Finding a desired band gap among crystals that contain gallium

The goal is a band gap of 1.47 eV, within 0.06 eV. We test 13 crystals that contain gallium one by one, using PBEsol in CP2K. All geometries had been optimized with PBE before this work.

The mean atomic mass is known for every candidate. It is listed below.

```
candidate    structure  mean atomic mass (u)
Ga3AlN4           P3m1                  36.5
Al3Ga2As3P2       Imm2                  50.7
AlGa4P5             Cm                  46.1
LaMgGa           P-62m                  77.6
GaAu              Pnma                 133.3
Al5GaAs6          Pmm2                  54.5
GaInP2          Pmc2_1                  61.6
Sc2AlGa2N5        I4mm                  32.6
Nb2GaC        P6_3/mmc                  66.9
Y2Sc2GaN5       I4/mmm                  40.7
AlGa5As6          C222                  68.8
AlGa2As3          P3m1                  65.2
ScGa2InN4         P3m1                  44.4
```

This trend holds for crystals that contain gallium in earlier results: a higher mean atomic mass mostly means a smaller band gap. It guides the next choice. The search begins with Ga3AlN4, which gives 2.03 eV. Since the value is too high, we try GaInP2. Its mean atomic mass of 61.6 u is higher. The result is 0.69 eV. A linear estimate from the last two results points to a mean atomic mass near 47.0 u. The closest remaining candidate is AlGa4P5 (46.1 u). Its result is 1.55 eV. Too high, so a crystal with a higher mean atomic mass is tried: Al3Ga2As3P2, at 50.7 u, which gives 1.28 eV. The search ended without a match. The results so far and the search rule place the wanted mean atomic mass between 46.1 u and 50.7 u. No untried candidate falls in that range. The closest result was that of AlGa4P5, at 1.55 eV.